# Tuning the band gap of AlGaCu2O4 (P-3m1) by biaxial strain in the (10-10) plane

The question is at which biaxial strain in the (10-10) plane the band gap of AlGaCu2O4 (P-3m1) reaches 1.46 eV, within 0.02 eV. Calculations with LDA+U in SIESTA answer it. Each run must use one of the settings 0, +1.2, +2.4 and +3.6 %.

Run one is at 0 %. It gives 1.74 eV.

The opening run used the extreme setting at one end. Its value lay above the target. The remaining candidates all lie on one side of it. Of these, +2.4 % comes next. It yields 1.47 eV.

This is close enough to the target. No further runs are needed.